The target is a longitudinal speed of sound of 2.9 km/s, within 0.1 km/s, among 8 crystals that contain sulfur. Each candidate is calculated separately with CHGNet 0.3.0+D3(BJ) in the chgnet package. For all candidates the mean atomic mass is known beforehand:

| candidate | mean atomic mass (u) |
|---|---|
| Hg2SeS (R3m) | 128 |
| CdS (zinc blende) | 72 |
| ZnCdSeS (P3m1) | 72 |
| Cd4TeS3 (P-43m) | 84 |
| Cd4Te3S (P-43m) | 108 |
| MgZnSeS (P3m1) | 50 |
| Zn2SeS (R3m) | 60 |
| Mg2SeS (R3m) | 40 |

Among crystals that contain sulfur, a higher mean atomic mass mostly goes with lower values of longitudinal speed of sound, according to earlier results. The search uses this.

1. The first result, for ZnCdSeS, is 4.0 km/s.
2. The value is too high, so Hg2SeS is tried next for its higher mean atomic mass of 128 u. It gives 2.9 km/s.

Being close enough to 2.9 km/s, this crystal ends the search.